Selecting from crystals that contain nickel by maximum zone-centre phonon frequency without LO shift

The task: find one of 10 crystals that contain nickel whose maximum zone-centre phonon frequency without LO shift is 289.0 cm⁻¹, within 10.0 cm⁻¹. We calculate candidates one by one with PBE in VASP 6.6.1.

Earlier work gives us the mean nearest-neighbour distance for all candidates. The table collects them.

| candidate | mean nearest-neighbour distance (Å) |
|---|---|
| MnTlNi2 (Heusler) | 2.657 |
| Fe2CoNi (Pmmm) | 2.509 |
| NaNiO2 (C2/m) | 2.023 |
| Na2NiF6 (Fm-3m) | 2.005 |
| NiSi (Pnma) | 2.288 |
| Ni2Si (antifluorite) | 2.303 |
| AlNi2As (Pmn2_1) | 2.371 |
| MnCoNiSi (F-43m) | 2.454 |
| Co2NiIr (P4/mmm) | 2.523 |
| NiAuSb2 (P-3m1) | 2.686 |

Among crystals that contain nickel, a larger mean nearest-neighbour distance mostly goes with a lower maximum zone-centre phonon frequency without LO shift, as earlier results show. This guides our next pick.

1. The first candidate is NaNiO2. Its maximum zone-centre phonon frequency without LO shift comes out as 557.8 cm⁻¹.
2. Above the target. Next comes MnCoNiSi, with a larger mean nearest-neighbour distance of 2.454 Å. It gives 287.6 cm⁻¹.

This crystal meets the target. No further calculation is needed.